**A target formation energy: choosing among crystals that contain iridium**

The task: among 11 crystals that contain iridium, find one with a formation energy of -0.1431 eV/atom, within 0.0300 eV/atom. Each candidate takes a PBE calculation in Quantum ESPRESSO 7.5, run one after another. From earlier calculations we already know the mean nearest-neighbour distance for each candidate:

| candidate | structure | mean nearest-neighbour distance (Å) |
|---|---|---|
| CuIr | WC type | 2.666 |
| Pt2RhIrO8 | Immm | 1.989 |
| NbVIr6 | Fm-3m | 2.742 |
| Rb4AuIrC4 | P-3m1 | 2.201 |
| CuIrO3 | R-3c | 1.916 |
| Ni3IrSi8 | P4/mmm | 2.368 |
| NiIrGe2 | Pmn2_1 | 2.428 |
| Al2Cu3Ir3 | R-3m | 2.539 |
| MnIrSi | Pnma | 2.443 |
| In6IrGe2O8 | Fm-3m | 2.065 |
| Al3Cu3Ir2 | P-6m2 | 2.469 |

Earlier results for crystals that contain iridium show that those with a larger mean nearest-neighbour distance mostly have a higher formation energy. We use this to guide the choice.

First comes Al3Cu3Ir2: -0.3301 eV/atom. The result is below the target, so we move to a larger mean nearest-neighbour distance. The crystal CuIr, at 2.666 Å, gives 0.1277 eV/atom. From the last two results, a linear estimate gives a mean nearest-neighbour distance of about 2.549 Å. We take Al2Cu3Ir3, the nearest remaining crystal at 2.539 Å, and get -0.1337 eV/atom. That is close enough to the target of -0.1431 eV/atom, so this crystal is the answer.